## Search over pressure for a target lattice parameter c in Ni5AuSn6 (R-3)

The aim is to find the pressure that brings the lattice parameter c of Ni5AuSn6 (R-3) to 15.2451 Å, within 0.0300 Å. We answer this with r2SCAN in the unnamed plane-wave code. The available settings are limited to 0, 4, 8 and 12 GPa.

At 0 GPa, the first calculation yields 15.3291 Å. So far the result is too high. From physics, pressure usually shortens the lattice parameters. This points to 4 GPa, and the run gives 15.1959 Å. The search ends without a match. The neighbouring settings 0 GPa and 4 GPa bracket the target of 15.2451 Å, yet both results lie outside the tolerance. 4 GPa comes closest, at 15.1959 Å, and a straight line between the two results crosses the target near 2.5 GPa.